# A target formation energy among crystals that contain copper

Among 10 crystals that contain copper, we look for one with a formation energy of −0.1368 eV/atom, within 0.0200 eV/atom. The formation energy is calculated for one candidate at a time with PBEsol in VASP. Each candidate comes with a known mean atomic mass, as listed here.

| candidate | mean atomic mass (u) |
|---|---|
| CuPdSn2 (R3) | 101.85 |
| InCuPt (half-Heusler) | 124.48 |
| Al2CuRh (P4/mmm) | 55.10 |
| InCuPdBi (P3m1) | 123.44 |
| Cu3IrN (Pm-3m) | 79.37 |
| Fe2Ni2CuPt3 (Pmmm) | 109.73 |
| Cu5AuCl6 (P3m1) | 60.62 |
| Mg3CuS4 (P-6m2) | 33.09 |
| Al4CuRu (C2/m) | 45.42 |
| LaCu2PS2 (I4/mmm) | 60.18 |

In earlier results for crystals that contain copper, the mean atomic mass and the formation energy have mostly risen together, so that a higher mean atomic mass meant a higher formation energy. The search follows this trend. Starting with Mg3CuS4, we find a formation energy of −1.0225 eV/atom. The last result lies below the target, which calls for a higher mean atomic mass. The candidate Fe2Ni2CuPt3, at 109.73 u, yields −0.1230 eV/atom. The search stops at Fe2Ni2CuPt3, whose result of −0.1230 eV/atom meets the target, after two runs.